At which volume per atom does the pressure of Te (bcc) reach -4.2 GPa, within 0.3 GPa? I answered this with revPBE calculations in the unnamed code. The only settings available for runs are 29.064, 31.388, 32.551 and 35.791 Å³.

I began with 35.791 Å³ and got -6.2 GPa. The result so far is too low. Since a smaller volume means a higher pressure, I moved to 31.388 Å³, which gives -3.3 GPa. A straight line through the last two runs reaches the target at about 32.8 Å³. The nearest setting available is 32.551 Å³, which gives -4.4 GPa. That is within the tolerance, so the search ends here.